Among 10 crystals that contain chlorine, one with a longitudinal speed of sound of 3.73 km/s, within 0.10 km/s, was sought. Candidates were calculated one after another with PBE in the unnamed code.

The table below records the mean nearest-neighbour distance of each candidate, taken from earlier calculations.

```
candidate,mean nearest-neighbour distance (Å)
NaLiH4Cl2O2 (Cmcm),1.477
Tl2WCl6 (Fm-3m),2.640
LiGaAsCl (I2_12_12_1),2.411
Cd2AgCCl (P4/mmm),2.450
K2WCl6 (Fm-3m),2.639
Li6MnCl8 (Fm-3m),2.561
Ba2SiN2Cl2 (C2/m),2.385
RbCl (rock salt),3.350
Cs2SnCl6 (Fm-3m),2.775
GaAuAsCl (I2_12_12_1),2.425
```

The search drew on earlier results for crystals that contain chlorine, in which a larger mean nearest-neighbour distance mostly coincided with a lower longitudinal speed of sound.

The first candidate was K2WCl6, with a calculated longitudinal speed of sound of 2.53 km/s. Below target, so the search moved to a smaller mean nearest-neighbour distance: LiGaAsCl (2.411 Å) gave 3.56 km/s. A linear estimate from the last two results placed the target near a mean nearest-neighbour distance of 2.373 Å. The closest candidate left was Ba2SiN2Cl2, at 2.385 Å, which gave 3.69 km/s. It matched 3.73 km/s within the tolerance, which identified it as the crystal looked for. The search took three runs.